**Searching among crystals of three elements for a given Young's modulus**

One at a time, 15 crystals of three elements are calculated with PW91 in SIESTA 5.4.2 until one has a Young's modulus of 70 GPa, within 10 GPa. Earlier calculations give the mean nearest-neighbour distance of each candidate:

| candidate | mean nearest-neighbour distance (Å) |
|---|---|
| BaTiO3 (cubic perovskite) | 2.1761 |
| Ge2SnC (P-6m2) | 2.2032 |
| TlBiTe2 (R-3m) | 3.2559 |
| In2SbP (R3m) | 2.6722 |
| MgSiP2 (I-42d) | 2.3541 |
| LuIn2Si (P4/mmm) | 3.0313 |
| LaZnPt2 (P4/mmm) | 2.8435 |
| AlInBi2 (Amm2) | 3.0891 |
| KMgBi (P4/nmm) | 3.2526 |
| Ca3GeN (Pm-3m) | 2.6082 |
| YGaN2 (P-4m2) | 2.1013 |
| NaLiS (half-Heusler) | 2.7010 |
| TiIrO4 (Cmmm) | 1.9868 |
| SrTiO3 (cubic perovskite) | 2.1287 |
| Sc2InN3 (I4/mmm) | 2.2331 |

In earlier results for crystals of three elements, mean nearest-neighbour distance and Young's modulus mostly move in opposite directions, a larger mean nearest-neighbour distance coming with lower values of Young's modulus. The next candidate is chosen accordingly. For Sc2InN3, the first candidate, the Young's modulus is 303 GPa. This is more than the target, which points toward a larger mean nearest-neighbour distance. TlBiTe2, with 3.2559 Å, gives 44 GPa. By a straight line through the last two points, the target lies at a mean nearest-neighbour distance near 3.1532 Å. The closest candidate left, AlInBi2 at 3.0891 Å, yields 55 GPa. Through the last two results, a straight line meets the target near a mean nearest-neighbour distance of 2.8616 Å. LaZnPt2, with 2.8435 Å, is closest of those left and gives 75 GPa. The search ends with LaZnPt2, at 75 GPa, after four runs.